### Searching point defects in crystals that contain selenium for a target change in volume per atom

In this example we had 15 point defects in crystals that contain selenium and wanted to find one with a change in volume per atom of -0.5 %, within 0.1 %. We calculated the change in volume per atom with rev-vdW-DF2 in VASP 6.6.1, one candidate at a time. For each candidate, the distance to the site's neighbours was available from earlier calculations, and we gathered these values into the table below.

| candidate | crystal structure | defect | mean distance to neighbours (Å) |
|---|---|---|---|
| ZrSnSe3S | P3m1 | Sb-doped, cell of 24 atoms | 2.76 |
| SnSe2 | CdI2 type | Fe-doped, −1% biaxial strain in the (0001) plane, cell of 27 atoms | 2.42 |
| Pt3SeS5 | P3m1 | 8.33% Fe | 2.30 |
| WSe2 | P6_3/mmc | 25% Fe, +4.5% biaxial strain in the (0001) plane | 2.43 |
| HfSnSe4 | P-3m1 | In-doped, cell of 24 atoms | 2.77 |
| TaWSeS3 | P3m1 | Sb-doped, cell of 24 atoms | 2.81 |
| TiSnSeS3 | P3m1 | 5.56% Bi | 2.98 |
| Sn5Se7S3 | P3m1 | 4.76% P | 2.62 |
| GaIn3Te2Se2 | P3m1 | Sb-doped, cell of 32 atoms | 2.80 |
| MoSeS | P-3m1 | N-doped, cell of 36 atoms | 2.02 |
| Sn3Se4S2 | P-3m1 | P-doped, cell of 36 atoms | 2.64 |
| InSe | R3m | Si-doped, cell of 28 atoms | 2.57 |
| W3MoSe4S4 | Pm | Cl-doped, cell of 24 atoms | 2.52 |
| ZrHfSe4 | P-3m1 | Mo-doped, +1.5% biaxial strain in the (0001) plane, cell of 24 atoms | 2.62 |
| W2Te3Se | P3m1 | Sb-doped, cell of 24 atoms | 2.79 |

We used a trend seen in earlier results for point defects in crystals that contain selenium: those with a larger distance to the site's neighbours mostly had a larger change in volume per atom. This guided which candidate we picked.

1. Our first calculation was for N-doped MoSeS, which gave -1.0 %.
2. This was too low, so next we chose a crystal with a larger distance to the site's neighbours: Pt3SeS5 with 8.33% Fe, whose distance to the site's neighbours is 2.30 Å. It gave -1.9 %.
3. The result for Pt3SeS5 with 8.33% Fe moved away from the target, against the rule of thumb. So the distance to the site's neighbours was not all that mattered. We continued the search. Since the value was too low, the next candidate needed a larger distance to the site's neighbours. We took Cl-doped W3MoSe4S4 (2.52 Å), which gave -0.4 %.

The search was finished. Cl-doped W3MoSe4S4 had a value of -0.4 %, which met the target of -0.5 %, after three runs.